The question is which of 17 crystals that contain manganese has a shear modulus of 39.2 GPa, within 3.0 GPa. The shear modulus is calculated for one candidate at a time with PET-OMat-S in UPET.

The volume per atom of each candidate is known from earlier calculations and is listed below.

```
candidate,volume per atom (Å³)
Mn4Al3 (I4/mmm),12.04
Mn4GeS8 (F-43m),16.39
MnGaPtOs (F-43m),14.36
MnCo2Ni2 (R-3m),10.84
Mn4RhIr3Si4 (Pm),13.96
Mn2GaCo4Si (P4/mmm),11.43
HfMnNi2O6 (R3),10.66
MnZnCdSe3 (Imm2),26.29
Mn2CrNi3P3 (Amm2),11.47
V3Mn3Pb2 (P-6m2),15.11
Mn3Co2PtSb3 (P3m1),17.64
Mn3CoNi8 (Pmmm),11.24
MnCo2Ni4Pt (Pmm2),11.69
MnSnAs2O8 (C2/m),13.57
Mn2Ni9Pt (P4/mmm),11.56
Lu3Mn3Ga2Si (P-6),18.30
MnFe4Co6Ni5 (Fmmm),11.10
```

Among crystals that contain manganese, the volume per atom and the shear modulus have mostly moved in opposite directions in earlier results: where the volume per atom is larger, the shear modulus is usually lower. The search uses this as a guide. First candidate: MnFe4Co6Ni5, with a shear modulus of 74.8 GPa. That is too high, so the next candidate should have a larger volume per atom: Mn4GeS8, with 16.39 Å³. It gives 37.3 GPa. With this, the crystal that meets the target of 39.2 GPa is found, and the search ends.